Adjustment of the volume per atom of SiGe3Sn2 (P3m1) through the biaxial strain in the (0001) plane

The biaxial strain in the (0001) plane at which the volume per atom of SiGe3Sn2 (P3m1) reaches 25.33 Å³, within 0.06 Å³, is determined from calculations with LDA in CP2K. The set of settings for which runs are possible is limited to -1, 0, +1 and +2 %.

Starting at 0 %, the calculation yields 24.93 Å³. The last value was found to be too low. This points to the side of +2 %, because stretching a crystal usually gives it more volume, and a value of 25.73 Å³ was obtained with that setting. A linear estimate from the last two runs places the target at about +1.0 %. The calculation is therefore performed at +1 %, the closest available setting, and yields 25.33 Å³. Since the deviation from 25.33 Å³ is within the tolerance, this setting was accepted and the search was terminated after three runs.